# Identifying a crystal with a target maximum zone-centre phonon frequency without LO shift among crystals of four elements

The task was to identify which of 12 crystals of four elements has a maximum zone-centre phonon frequency without LO shift of 253 cm⁻¹ within 20 cm⁻¹. The maximum zone-centre phonon frequency without LO shift was computed successively for individual candidates with PET-MAD-S 1.6+D3(BJ) in UPET. Values of the mean nearest-neighbour distance from earlier calculations are collected for all candidates in the following table.

```
candidate            mean nearest-neighbour distance (Å)
Cs2Cd2Br3Cl3 (Pmm2)                               2.8644
ZrHfSeS3 (Pm)                                     2.5653
YAl2InN4 (Pmm2)                                   2.0975
SrCa2SnF8 (P4mm)                                  2.2285
ZnAlInS4 (I-4)                                    2.3017
Sc2GaB3N6 (Cm)                                    1.6251
Ba2YNbO6 (Fm-3m)                                  2.2130
Ga4TeSeS2 (P3m1)                                  2.4306
GaBAsN (P-6m2)                                    1.8865
GeSn2Se4S2 (Cm)                                   2.5704
WMoSe2S2 (P-6m2)                                  2.4646
GaInSeS (P-6m2)                                   2.4974
```

For crystals of four elements, earlier results indicate that the maximum zone-centre phonon frequency without LO shift is mostly lower where the mean nearest-neighbour distance is larger. The search made use of this relation.

1. The calculation for SrCa2SnF8, taken first, gives 515 cm⁻¹.
2. Since the result is too high, GaInSeS, whose mean nearest-neighbour distance is larger at 2.4974 Å, was calculated next, giving 327 cm⁻¹.
3. Linear estimation from the two most recent results points to a mean nearest-neighbour distance of about 2.6032 Å. Among the remaining crystals, GeSn2Se4S2, with 2.5704 Å, is closest and gave 322 cm⁻¹.
4. As the result exceeds the target, we turned to a crystal with a larger mean nearest-neighbour distance, namely Cs2Cd2Br3Cl3 (2.8644 Å), which yields 252 cm⁻¹.

The result lies within the tolerance, and this crystal is therefore the one sought.